I searched for the share of Sb replaced by As that gave Ga2In4Sb3P3 (Cm) a volume per atom of 25.729 Å³ within 0.100 Å³, calculating each setting with PBEsol in Quantum ESPRESSO. The set of settings open to calculation was 0, 33.3, 66.7 and 100 %, and nothing else.

The starting point was 0 %, and the run there gave 27.700 Å³. The result from the first run, made at an end setting, was too high. Because no setting existed past that end, the search could only continue in one direction, and 33.3 % gave 26.707 Å³. Drawing a straight line through the last two results put the target at roughly 66 %, so I ran the closest available setting, 66.7 %. It gave 25.782 Å³. That matched the target of 25.729 Å³ within the tolerance, so I stopped.